This protocol describes a search through 10 films with (100) faces for an ionisation energy of 4.26 eV, within 0.10 eV. The candidates are calculated one by one with the unnamed plane-wave code at the PBE level. For each candidate, the mean nearest-neighbour distance is known from previous calculations, as listed here.

| candidate | crystal structure | film | mean nearest-neighbour distance (Å) |
|---|---|---|---|
| GaIn4Bi3As2(100) | I-4m2 | 4.6 Å | 2.736 |
| AlGaO3(100) | C2/m | 11.9 Å | 1.822 |
| Sr3Ca3Ti6S4O14(100) | – | 8 Å, S at the surface | 2.080 |
| Sr2NiWO6(100) | I4/m | 11.2 Å | 2.004 |
| Ga2InAs3(100) | Imm2 | 6.1 Å | 2.509 |
| In5AsP4(100) | Imm2 | 4.2 Å | 2.525 |
| Sr2NiMoO6(100) | I4/m | 11.1 Å | 2.000 |
| LiSiNO(100) | Pca2_1 | 10.5 Å | 1.704 |
| YSc4N5(100) | C2/m | 9.4 Å | 2.103 |
| AlGaTeO6(100) | P-42_1m | 6.9 Å | 1.887 |

The choice is guided by earlier results for films with (100) faces. In those, crystals with a larger mean nearest-neighbour distance mostly show a lower ionisation energy.

The first calculation, for In5AsP4(100), gives 5.34 eV.

The result is above the target. We therefore choose a candidate with a larger mean nearest-neighbour distance, namely GaIn4Bi3As2(100) (2.736 Å), and obtain 4.26 eV.

Hence this crystal is the one we set out to find, and the search ends.